### Finding the strain along [010] under uniaxial stress that gives Ti2V2Si3Ge (Pm) a chosen volume per atom

Our target is a volume per atom of 14.101 Å³ for Ti2V2Si3Ge (Pm), with a tolerance of 0.009 Å³. The setting we vary is the strain along [010] under uniaxial stress, and each run uses r2SCAN in VASP. The workflow can run calculations only at -2, -1, 0, +1 and +2 %.

A first run at 0 % yields 14.194 Å³.

The current value is too high. Since stretching a crystal usually gives it more volume, the next setting has to lie on the side that corrects this, which is −2 %. It gives 14.105 Å³.

That is close enough to 14.101 Å³ to fall within the tolerance, and the search stops after two runs.